Question for this entry: which of the 14 crystals of space group R3m reaches a band gap of 1.18 eV (within 0.10 eV)? Each candidate gets its own PBE calculation in GPAW. I used structures relaxed beforehand with PBEsol.

The mean atomic mass is already known for every candidate and is listed below.

\begin{tabular}{lr}
\hline
candidate & mean atomic mass (u) \\
\hline
GeSnTeS & 87.75 \\
NiS & 45.38 \\
Cs2TiBr3Cl3 & 73.31 \\
LiBiSe2 & 93.47 \\
Y2Ni2BiSb & 104.32 \\
MgSnO3 & 38.20 \\
Si2GeSn & 61.88 \\
ZrHfSn2O6 & 60.31 \\
MgZnO2 & 30.42 \\
GaAlN2 & 31.18 \\
Zr4Te3SeS4 & 79.58 \\
CsLiTa2O6 & 59.77 \\
Ga2BiSb & 117.55 \\
BeHgS2 & 68.43 \\
\hline
\end{tabular}

Among crystals of space group R3m, a higher mean atomic mass has mostly gone with a smaller band gap in earlier results, so I let that guide the choice. I started with Ga2BiSb and got 0.00 eV. Too low. I moved to LiBiSe2, whose mean atomic mass is lower (93.47 u), and got 1.12 eV. This is within tolerance, so the search ends here after two runs.